A density of 6.7 g/cm³, within 0.3 g/cm³, is wanted from one of 13 crystals that contain tungsten. Calculations with r2SCAN in the unnamed code test the candidates one after another.

The mean atomic mass of every candidate is known in advance. It is listed below.

\begin{tabular}{lrr}
\hline
candidate & structure & mean atomic mass (u) \\
\hline
Ti2WMoSi4 & Pmm2 & 60.98 \\
WO3 & Cmcm & 57.96 \\
TiWC2 & R-3m & 63.93 \\
WMoSi2Ge2 & Cmmm & 80.20 \\
W2MoSe9 & Cmmm & 97.86 \\
ZrW3O8 & P1 & 64.23 \\
Ta2WMoN4 & Amm2 & 87.21 \\
ZrTiTa2W2 & Pmna & 144.78 \\
CoPt2W2Si4 & P3m1 & 103.23 \\
W3SeO12 & Pmm2 & 51.40 \\
NbWSiC & Pmm2 & 79.21 \\
Al2W & P6\_222 & 79.27 \\
Nb3W5 & Im-3m & 149.74 \\
\hline
\end{tabular}

A guide for crystals that contain tungsten: when the mean atomic mass is higher, the density is mostly higher. Earlier results show this.

1. We start with CoPt2W2Si4, which gives 10.9 g/cm³.
2. We need to come down, so we choose Ti2WMoSi4, whose mean atomic mass is lower, at 60.98 u. This gives 6.8 g/cm³.

This is the crystal we looked for.